Searching among crystals that contain nitrogen for a crystal with a chosen effective electron mass

This search looks among 10 crystals that contain nitrogen for an effective electron mass of 0.11 mₑ within 0.02 mₑ. Each candidate is calculated in turn with LAK in VASP. Listed here is band gap for the candidates, as found in earlier calculations.

| candidate | structure | band gap (eV) |
|---|---|---|
| ScAl2In3N6 | P31m | 1.941 |
| ScIn3N4 | P3m1 | 1.045 |
| AlGa2BN4 | Pm | 3.667 |
| BaZnNF | P4/nmm | 2.094 |
| Sc4InN5 | I4/m | 1.510 |
| AlIn3N4 | Pm | 0.954 |
| Al2GaB3N6 | P31m | 4.928 |
| AlIn3N4 | R-3m | 1.420 |
| AlIn3N4 | P3m1 | 0.813 |
| Y6ScInN8 | R-3m | 1.009 |

Guiding the choice is a rule from earlier results for crystals that contain nitrogen: a larger band gap mostly comes with a larger effective electron mass.

For the first candidate, BaZnNF, the effective electron mass comes out at 0.33 mₑ.

Too high. Next is AlIn3N4 (P3m1), whose band gap of 0.813 eV is smaller, with a result of 0.11 mₑ.

Here the result is within the tolerance around the target 0.11 mₑ, so this is the crystal sought.